The aim is to find the share of Cl replaced by S at which AgCl (rock salt) has a lattice parameter a of 5.5012 Å to within 0.0040 Å, using MACE-MPA-0+D3(BJ) in MACE. We can carry out calculations at 0, 6.25, 12.5 and 25 %, and at no other settings.

Starting at 25 %, we obtain 5.4033 Å. Starting from an extreme setting gave a value below the target. That leaves only the settings on one side, and 6.25 % comes next, at 5.5136 Å.

Between 6.25 % and 25 % the target must be crossed, so 12.5 % comes next. It gives 5.5037 Å. That is within the tolerance of the target, so the search stops here.